Step by step: choosing the share of Ga replaced by Al for a wanted density in GaAs (zinc blende)

Our goal was a density of 4.29 g/cm³, within 0.07 g/cm³, for GaAs (zinc blende). The question was which share of Ga replaced by Al gave this, and we found out by calculation with PBE in GPAW 26.7.0. We restricted ourselves to 0, 25, 50, 75 and 100 %, because no calculations could be carried out at any other setting.

The first run, at 100 %, gave 3.59 g/cm³. We had started at one end of the range, and the result there was already too low. Because no setting lay further out on that side, the search could only continue in the other direction. The next run used 75 % and returned 3.95 g/cm³. From the last two points, a straight line gave about 51 % for the target. The nearest available setting was 50 %. It gave 4.30 g/cm³. That result fell within the tolerance of the target, and we ended the search after three runs.